Among 12 crystals that contain nickel, one with a Young's modulus of 66 GPa (tolerance 7 GPa) is sought. The Young's modulus is calculated candidate by candidate using PET-OMat-S in UPET 0.3.1. Earlier calculations give the following formation energy for the candidates:

```
candidate    structure  formation energy (eV/atom)
FeNi6Pt           R-3m                       -0.07
Al4Ni2AgRh      P4/mmm                       -0.55
Ta8Co3Ni          P422                       -0.24
La2Ni2Sn        P4/mbm                       -0.54
FeCoNi2         P4/mmm                       -0.06
NiAgP             Pnma                       -0.13
Fe5Co6NiPt2       P4mm                       -0.06
Fe2Co3Ni2         I4mm                        0.01
Li2InNi          F-43m                       -0.23
Ni3Sn2Sb2           Cm                       -0.21
CoNi2Cu2          R-3m                        0.01
Al2Ni2Cu3          R3m                       -0.13
```

Earlier results for crystals that contain nickel show that those with a higher formation energy mostly have a higher Young's modulus, which guides the choice of candidate.

Starting with CoNi2Cu2, the result is 195 GPa.

This is too high, so a crystal with a lower formation energy is tried next: Li2InNi, whose formation energy is -0.23 eV/atom. It gives 67 GPa.

That matches the target of 66 GPa, and the search stops after two runs.